Using GPAW with PBE, we determined which biaxial strain in its plane brings the electron affinity of YCl3 (single layer) to 3.252 eV, allowing a deviation of 0.006 eV. Runs are available at -1.5, -0.75, 0, +0.75 and +1.5 % and at no other settings.

The initial setting of 0 % results in 3.272 eV. Since the first value is above the target and its dependence on the setting is not yet known, a second run at +0.75 % was made. The result is 3.252 eV. As this falls within the tolerance, the search stops, having taken two runs in total.